**Strain along [110] under uniaxial stress needed for a given transverse strain of BN (zinc blende)**

For BN (zinc blende), the strain along [110] under uniaxial stress is adjusted until the transverse strain comes to 0.269 %, within 0.030 %. The transverse strain is calculated with PET-OMat-S in UPET 0.3.1. Runs are available only at -2.4, -1.2, +1.2 and +2.4 %.

The first run, at +2.4 %, gives -0.292 %. So far the result is too low. Because a crystal that is stretched in one direction usually shrinks across it, the search moved to +1.2 %. That run gave -0.159 %. From a straight line through the last two runs, the target lies at about -2.7 %. At -2.4 %, the nearest setting, the result is 0.253 %. This value lies close enough to the target of 0.269 %. The search is complete.